Biaxial strain in the (001) plane required for a target volume per atom in MgF2 (rutile)

Calculations with CHGNet 0.3.0, carried out in the chgnet package, were used to determine the biaxial strain in the (001) plane at which the volume per atom of MgF2 (rutile) equals 11.159 Å³ within 0.020 Å³. Calculations are available only at the following settings: -3, -2, -1 and 0 %.

The first run, at 0 %, gives 11.303 Å³. As stretching a crystal usually gives it more volume, and the value obtained so far was too high, the search continued with -1 %. The result was 11.153 Å³. The search therefore ends, having required two runs in total. Between the calculated points, the value of 11.159 Å³ itself corresponds to approximately -0.96 %.